Sought here is a crystal among 9 films that contain tin with a work function of 4.393 eV, within 0.030 eV. Values come from LDA in VASP, one candidate at a time. Earlier calculations give the mean nearest-neighbour distance of each candidate:

| candidate | crystal structure | film | mean nearest-neighbour distance (Å) |
|---|---|---|---|
| LiCu2Sn(10-10) | P6_3/mmc | 3.6 Å | 2.430 |
| YSn3(111) | Cu3Au type | 5.3 Å | 3.176 |
| MgSn(100) | Pmmn | 10.6 Å | 2.904 |
| PtSn2(111) | fluorite | 11.3 Å | 2.734 |
| AgAuSiSn(10-10) | – | 7 Å, Si at the surface | 2.596 |
| Li2AgSn(110) | Heusler | 4.5 Å | 2.761 |
| Pd2GeSn(100) | Pmn2_1 | 3.6 Å | 2.467 |
| ZrHfNi2Sn2(11-20) | R3m | 8.5 Å | 2.509 |
| CoNiSiSn(110) | P4mm | 6.8 Å | 2.314 |

The choice is guided by earlier results for films that contain tin: where the mean nearest-neighbour distance is larger, the work function is mostly smaller.

With Pd2GeSn(100) as the starting point, the result is 4.655 eV. Too high. Turning to a larger mean nearest-neighbour distance, the next candidate is AgAuSiSn(10-10) (2.596 Å), which gives 4.759 eV. Contrary to the rule of thumb, AgAuSiSn(10-10) takes the result away from the target, showing that mean nearest-neighbour distance is not the whole story. Searching continues. With the value too high, MgSn(100) is tried next for its larger mean nearest-neighbour distance of 2.904 Å. Result: 3.981 eV. Drawing a straight line through the last two points suggests a mean nearest-neighbour distance of roughly 2.741 Å, so PtSn2(111) (2.734 Å) is next. It gives 4.378 eV. The search ends here, after four runs: this crystal meets the target, 4.393 eV.